Goal: a band gap of 1.149 eV, within 0.200 eV, among 14 crystals that contain carbon. Method: r2SCAN+D3(BJ) in the unnamed plane-wave code, applied to one candidate after another.

The mean nearest-neighbour distance of every candidate is known from earlier calculations. Here they are.

| candidate | structure | mean nearest-neighbour distance (Å) |
|---|---|---|
| AgCNO | Cm | 1.442 |
| H4CN2O | P2_12_12 | 1.072 |
| Si4SnC5 | R3m | 1.894 |
| SiC | R3m | 1.879 |
| ZnH10C10N2Cl4 | P2_1/c | 1.310 |
| NbV2C3 | P-3m1 | 2.110 |
| PH13C16O2 | P-1 | 1.186 |
| FeSn2C6N6 | P-3 | 1.356 |
| SeC | Pnma | 1.667 |
| Te2H16C11 | P-1 | 1.202 |
| AgC2N3 | Cmcm | 1.333 |
| In4TeSeC2 | R3m | 2.336 |
| H16C11S2 | P-1 | 1.178 |
| Zr3CN2 | C2/m | 2.293 |

The trend holds within crystals that contain carbon. Earlier results link a larger mean nearest-neighbour distance to a smaller band gap in most cases. So the mean nearest-neighbour distance guides the choice.

1. Starting with ZnH10C10N2Cl4, we obtain 2.454 eV.
2. We are above the target. We pick a crystal with a larger mean nearest-neighbour distance. That is SeC, with 1.667 Å, and it gives 2.706 eV.
3. The result for SeC moved away from the target, against the rule of thumb. So the mean nearest-neighbour distance is not all that counts. The search continues. We are above the target. We pick a crystal with a larger mean nearest-neighbour distance. That is NbV2C3, with 2.110 Å, and it gives 0.000 eV.
4. The linear estimate from the last two results is a mean nearest-neighbour distance of about 1.922 Å. Among the remaining candidates, Si4SnC5 is nearest, with 1.894 Å. The result is 1.090 eV.

The target was 1.149 eV. This crystal meets it, so the search stops here.